**Solution: choosing the pressure that gives Li2FeOsN6 (R-3) its wanted lattice parameter c**

Problem: at which pressure does the lattice parameter c of Li2FeOsN6 (R-3) reach 12.396 Å, within 0.020 Å? Calculations with PBE in VASP 6.6.1 answer this. Runs can be done only at 0, 4, 8 and 16 GPa.

A first calculation at 16 GPa yields 11.900 Å. Known from physics: pressure usually shortens the lattice parameters. With the current value too low, the search moves to 4 GPa and obtains 12.212 Å.

The straight line through the last two points meets the target near -3.1 GPa. Next, then, is 0 GPa, with 12.391 Å. This is within the tolerance, so the search ends here.